The biaxial strain in the (001) plane needed for a chosen density in Co2Rh3Ru (C2/m)

Target: a density of 10.76 g/cm³ for Co2Rh3Ru (C2/m), with a tolerance of 0.02 g/cm³. We vary the biaxial strain in the (001) plane and calculate each case with SevenNet-l3i5 in SevenNet 0.13.0. Any run has to use one of -1.2, 0, +1.2 and +2.4 %. Settings in between are not available.

At 0 % the result is 11.08 g/cm³. The current value is too high, and stretching a crystal usually lowers its density. So the next run uses +2.4 %. The result is 10.77 g/cm³. That lands within the tolerance around the target 10.76 g/cm³, and we stop.